We calculate the minimum direct gap of YInF6 (P4/mmm) with HSE06@PBE in GPAW at several values of the biaxial strain in the (110) plane, and stop when it reaches 7.318 eV within 0.004 eV. The crystal structures come from an earlier relaxation with r2SCAN. We restrict the search to -1.5, -0.75, 0, +0.75 and +1.5 %, since the setup allows runs at these settings only.

We start at 0 % and get 7.285 eV. This is too low, and one run does not show which way to go, so we make a second run at +0.75 %. It gives 7.188 eV. That step moves away from the target. We therefore try -0.75 %, on the other side, and get 7.306 eV. The last step goes the right way but not far enough, so we continue to -1.5 %. It gives 7.326 eV. The results for the neighbouring settings -1.5 % and -0.75 % straddle 7.318 eV, and neither is close enough. The search settles on -1.5 %, the closer of the two, with 7.326 eV. A linear fit between them reaches the target at about -1.20 %.